# Matching a minimum direct gap within crystals of space group Pmn2_1

Among 11 crystals of space group Pmn2_1, one with a minimum direct gap of 1.845 eV (tolerance 0.090 eV) is wanted. Candidates are calculated singly with HSE06@PBE in GPAW 26.7.0. Before these calculations, all structures had been relaxed with PBEsol. For all candidates, the mean atomic mass is known in advance:

| candidate | mean atomic mass (u) |
|---|---|
| In2PBr | 85.13 |
| LiBiTeSe | 105.62 |
| HfSiO4 | 45.10 |
| Ba2CdHgO4 | 81.46 |
| OsSnSe | 129.30 |
| Ba2CdHgTe4 | 137.26 |
| Ba2CdHgSe4 | 112.94 |
| Ba2CdHgS4 | 89.49 |
| SnSiO4 | 35.13 |
| In2TeS | 97.32 |
| LiGaS2 | 35.20 |

Earlier results for crystals of space group Pmn2_1 show that those with a higher mean atomic mass mostly have a smaller minimum direct gap. This guides the choice of the next candidate. First, OsSnSe is calculated, giving a minimum direct gap of 1.474 eV. Too low. The next candidate, Ba2CdHgSe4, has a lower mean atomic mass of 112.94 u and gives 1.803 eV. It is the crystal that was looked for, found after two runs.